**The density of crystals of space group P4/mmm that contain oxygen: a targeted search**

The target is a density of 7.14 g/cm³, within 0.20 g/cm³, among 9 crystals of space group P4/mmm that contain oxygen. The density is obtained for one candidate at a time from PET-OMat-S+D3(BJ) calculations in UPET 0.3.1. For all candidates, the mean atomic mass is available beforehand. The values are as follows.

| candidate | mean atomic mass (u) |
|---|---|
| LuBi2BrO4 | 92.1 |
| Ba2ZrTiO6 | 51.0 |
| TaAlPb2O6 | 71.8 |
| SrZrAl2O6 | 32.9 |
| MgZrAl2O6 | 26.5 |
| Mg3ZnO4 | 25.3 |
| CaZrAl2O6 | 28.1 |
| MgZnO2 | 30.4 |
| BaSrHf2O6 | 67.8 |

In earlier results for crystals of space group P4/mmm that contain oxygen, the mean atomic mass and the density mostly rise together: a higher mean atomic mass goes with a higher density. This is used to select candidates.

Starting with Mg3ZnO4, the calculation gives a density of 4.42 g/cm³. With the value too low, Ba2ZrTiO6 is chosen next for its higher mean atomic mass of 51.0 u. Its result is 6.10 g/cm³. A straight line through the last two results puts the target at a mean atomic mass of about 66.9 u. Of those left, BaSrHf2O6 comes nearest (67.8 u), and it gives 7.89 g/cm³. The search ends here without a match. Taken together with the guiding rule, the results so far place the mean atomic mass of the wanted crystal between 51.0 u and 67.8 u, yet none of the untried candidates falls in this interval. The closest result, obtained after three runs, was that of BaSrHf2O6, at 7.89 g/cm³.